Problem: at which strain along [11-20] under uniaxial stress does the phonon-limited electron mobility at 300 K across the stress of AlN (wurtzite) reach 750.9 cm²/(V s), within 1.0 cm²/(V s)? Calculations with PBEsol in Quantum ESPRESSO 7.5 answer this. Mobilities combine HSE06 bands (VASP) with GGA electron–phonon couplings (Quantum ESPRESSO). Runs can be done only at -2.25, -1.5, -0.75 and 0 %.

At 0 %, the first run gives 737.8 cm²/(V s).

Result of the first run: too low, at an extreme setting. That leaves the settings on one side only. Next: -1.5 %, which gives 761.1 cm²/(V s).

A straight line through the last two runs reaches the target at about -0.84 %. The nearest available setting is -0.75 %, which gives 750.8 cm²/(V s).

That result is close enough to the target of 750.9 cm²/(V s), and the search stops after three runs.